The minimum direct gap of ScAlGa2N4 (P3m1) is to reach 2.42 eV within 0.03 eV. The pressure needed is found by calculations with PBE in FLEUR MaX-R8.1. Calculations can be run at 0, 4, 8 and 16 GPa and at no other settings.

The first run, at 0 GPa, gives 2.36 eV. The first run used the extreme setting, and its value was too low, so only settings on one side remain. Next is 4 GPa, giving 2.51 eV. No setting meets the target of 2.42 eV. The neighbouring settings 0 GPa and 4 GPa bracket it, but neither is within tolerance. Closest is 0 GPa with 2.36 eV. A linear interpolation reaches the target at about 1.6 GPa.